Screening zinc-doped crystals that contain sulfur for a given maximum gap near the Fermi level

Which of 9 zinc-doped crystals that contain sulfur has a maximum gap near the Fermi level of 0.613 eV, within 0.090 eV? The maximum gap near the Fermi level is calculated with r2SCAN in VASP, one candidate at a time.

Previous calculations provide the following change in volume per atom for the candidates.

| candidate | crystal structure | defect | change in volume (%) |
|---|---|---|---|
| Cd3HgS4 | P-43m | Zn-doped, cell of 32 atoms | −1.83 |
| Al2CdS4 | I-4 | Zn-doped, cell of 35 atoms | 0.38 |
| Mg2AlAgS4 | I-42m | Zn-doped, cell of 40 atoms | −0.74 |
| CdS | rock salt | Zn-doped, cell of 32 atoms | −0.57 |
| CdHgS2 | P-4m2 | Zn-doped, cell of 32 atoms | −1.72 |
| TlS | I4/mcm | Zn-doped, cell of 32 atoms | −3.34 |
| Cu2HgGeS4 | I-42m | Zn-doped, cell of 32 atoms | −1.76 |
| Cd6SeS5 | Cm | Zn-doped, cell of 36 atoms | −1.37 |
| CuCSN | P6_3mc | Zn-doped, cell of 32 atoms | 1.08 |

The choice of the next candidate follows a trend from earlier results for zinc-doped crystals that contain sulfur: where the change in volume per atom is larger, the maximum gap near the Fermi level is mostly larger as well. First, Zn-doped Cu2HgGeS4 is calculated. Result: 0.458 eV. The result falls short of the target. Next comes Zn-doped CdHgS2, whose change in volume per atom is larger at −1.72 %. Result: 0.642 eV. The crystal meets the criterion, so no further candidate is needed. Total: two runs.